The target is an electron affinity of 3.29 eV, within 0.10 eV. The candidates are 14 films that contain oxygen. They are calculated one after the other with PBEsol in VASP.

For each candidate, the band gap is known from earlier calculations. The table shows these values.

| candidate | crystal structure | film | band gap (eV) |
|---|---|---|---|
| GeTe2O6(010) | P2_1/c | 13.7 Å | 2.51 |
| MgWO4(110) | I4_1/amd | 9.5 Å | 3.90 |
| AlAgO2(11-20) | R-3m | 8.6 Å | 1.48 |
| AlGa2InO6(100) | – | 12 Å, In at the surface | 2.37 |
| Zn5S3O2(110) | – | 10 Å, O at the surface | 1.21 |
| Ba2LiReO6(110) | Fm-3m | 5.7 Å | 2.09 |
| ScAlO3(11-20) | R3m | 8.0 Å | 3.96 |
| Sr2LiReO6(100) | I4/m | 5.5 Å | 1.11 |
| Al2O3(0001) | – | 9 Å, Al at the surface | 4.86 |
| ZrSiO4(110) | I4_1/amd | 9.4 Å | 4.28 |
| La2AlGaO6(100) | I4/m | 8.1 Å | 3.20 |
| Si2Te3O10(001) | – | 9 Å, Si at the surface | 3.30 |
| Al3InO6(100) | – | 12 Å, In at the surface | 3.12 |
| BeO(11-20) | wurtzite | 5.4 Å | 5.90 |

Earlier work on films that contain oxygen links band gap to electron affinity. A larger band gap mostly comes with a smaller electron affinity. The choice of candidates follows this. The search begins with AlGa2InO6(100). The result is 4.27 eV. Since the result is too high, the next choice is MgWO4(110), with a larger band gap of 3.90 eV. The calculation gives 3.37 eV. Its result meets the target of 3.29 eV. This crystal is the answer.